Among 13 crystals of space group P3m1, a crystal is sought whose estimated Vickers hardness is 4.40 GPa ± 0.30 GPa. Candidates are calculated one by one with PET-MAD-S 1.6 in UPET 0.3.1. For each candidate, the bulk modulus is available from earlier calculations. The values are these:

| candidate | bulk modulus (GPa) |
|---|---|
| Al6SbAs3P2 | 69 |
| Al2InBAs4 | 73 |
| GaAlP2 | 81 |
| In4SbAs2P | 55 |
| Ga8Sb3As2P3 | 62 |
| GaB2SbAs2 | 96 |
| Ga5In3P8 | 73 |
| SiGe3Sn2 | 56 |
| AlInSbAs | 53 |
| Ga3InSb2As2 | 52 |
| Al3GaIn2N6 | 179 |
| Ga4Sb2AsP | 58 |
| Ga3P2N | 101 |

Among crystals of space group P3m1, a higher bulk modulus has in earlier results mostly gone with a higher estimated Vickers hardness. The choice of candidates follows this rule.

1. The first run, on Ga3P2N, yields 8.78 GPa.
2. Since the value lies above the target, Ga3InSb2As2 is chosen for its lower bulk modulus of 52 GPa. It yields 4.38 GPa.

With this result the crystal matches the target of 4.40 GPa within the tolerance, and the search stops.